Find the strain along [001] under uniaxial stress for which the transverse strain of La4NiO8 (Cmmm) equals -0.295 %, within 0.030 %. The calculations use r2SCAN and run in VASP. A calculation is possible at -1, -0.5, +0.5 and +1 %, but at no other setting.

We start at -1 %. The result is 0.320 %.

The value so far is too high. We know that a crystal that is stretched in one direction usually shrinks across it. So the next setting is +0.5 %, on the side this points to. It gives -0.155 %.

The last two runs define a straight line. On it, the target lies at roughly +0.94 %. The closest setting we can use is +1 %, which gives -0.307 %.

This value is close enough to the target of -0.295 %. The search stops here.